The task is to pick out, from 8 crystals that contain zirconium, one that has an electronic permittivity of 3.2 within 0.4. We calculate the electronic permittivity for a single candidate at a time with PBE+D3(BJ), run in the unnamed plane-wave code.

For each candidate we also know the band gap from previous calculations. These values are collected in the following table.

| candidate | band gap (eV) |
|---|---|
| Zr3HfP4I4 (P3m1) | 1.436 |
| ZrHfF8 (C222) | 5.779 |
| ZrCl4 (C2/c) | 3.469 |
| Zr2TiSnN4Cl4 (Fmm2) | 1.319 |
| ZrHfP2I2 (Pm) | 1.427 |
| ZrSnS4 (P-3m1) | 0.761 |
| ZrCl4 (P2/c) | 3.587 |
| ZrPI (P3m1) | 1.433 |

Earlier results for crystals that contain zirconium show that those with a larger band gap mostly have a lower electronic permittivity, and we can use this to guide our choice.

Our first choice is ZrPI. Its electronic permittivity turns out to be 12.6.

This is too high, so we next try a crystal with a larger band gap: ZrHfF8, whose band gap is 5.779 eV. It gives 2.6.

To bring the value up toward the target, we pick a crystal with a smaller band gap, namely ZrCl4 (C2/c) with 3.469 eV. It yields 3.4.

This result, 3.4 for ZrCl4 (C2/c), is close enough to 3.2, so the search is complete after three runs.